Suppose we need the band gap of LiCl (rock salt) to be 7.391 eV, within 0.020 eV. We find the biaxial strain in the (001) plane that achieves this by calculating with r2SCAN in Quantum ESPRESSO at one setting after another. Keep in mind that a different method, PBEsol, was used to relax the crystal structures before these calculations were done. The calculations can only be run at the following settings: 0, +1.2, +2.4 and +3.6 %.

To start, we try +1.2 %, which gives 7.270 eV. The result lies below the target, but from a single run the right direction is unknown. A run at +2.4 % gives 7.149 eV.

Drawing a straight line through the last two results, we expect the target near 0.0 %. We take the closest setting we can, 0 %, and get 7.391 eV. The value is within the tolerance, which completes the search after three runs.